Dependence of the density of Zr3GeO8 (I-42m) on share of Zr replaced by Sn

The question is at which share of Zr replaced by Sn the density of Zr3GeO8 (I-42m) comes to 6.604 g/cm³ to within 0.060 g/cm³. It is answered by calculations with MACE-MPA-0+D3(BJ) in MACE 0.3.16. Only the settings 0, 33.3, 66.7 and 100 % are available for the calculations.

An initial run at 33.3 % returns 6.261 g/cm³. Below target, direction unknown. Second run at 100 %: 7.004 g/cm³.

The last two runs, joined by a straight line, place the target at about 64 %. At 66.7 %, the nearest setting available, the result is 6.603 g/cm³. This is within the tolerance, and the search ends.